Using VASP with PBEsol, we search for the pressure at which the Debye temperature of TaC (rock salt) equals 588.63 K to within 0.80 K. Only the following settings can be computed: 0, 2, 4, 6 and 8 GPa.

The first run, at 0 GPa, gives 584.52 K.

Since the first run sat at an extreme setting and gave too low a value, only one direction is left to search. The next run used 4 GPa. It gave 592.44 K.

Fitting a straight line to the last two points, we expect the target at roughly 2.1 GPa. The closest available choice, 2 GPa, yields 588.53 K.

This is within the tolerance, so the search ends here.